Goal of this workflow: among 10 crystals of space group R3m that contain tellurium, find one whose band gap is within 0.050 eV of 0.308 eV. The candidates are calculated one at a time in Quantum ESPRESSO 7.5 at the PBE level. For reference, the candidates and their formation energies from earlier calculations are:

| candidate | formation energy (eV/atom) |
|---|---|
| Mg6CdTe5Se2 | -0.9013 |
| Mn2ZnCdTe4 | -0.2641 |
| Zn6CdTe5Se2 | -0.4909 |
| HgPb3Te4 | -0.2124 |
| Mg2Zn3Te3Se2 | -0.7390 |
| BeCd2Hg2Te5 | -0.2466 |
| KYTeS | -1.6383 |
| CdPb4Te4Se | -0.4094 |
| Zn6HgTe7 | -0.4028 |
| Hg4SnTeSe4 | -0.1192 |

Among crystals of space group R3m that contain tellurium, a higher formation energy has mostly gone with a smaller band gap in earlier results, and the search uses this to choose candidates. Our first calculation is for Mg2Zn3Te3Se2, with a result of 0.678 eV. The result is above the target. Next is Zn6HgTe7, whose formation energy is higher at -0.4028 eV/atom, and it comes out at 0.370 eV. A straight line through the last two results puts the target at a formation energy of about -0.3351 eV/atom. Of the candidates left, Mn2ZnCdTe4 comes nearest with -0.2641 eV/atom, and it gives 0.281 eV. This is the crystal we were looking for, and the search ends here.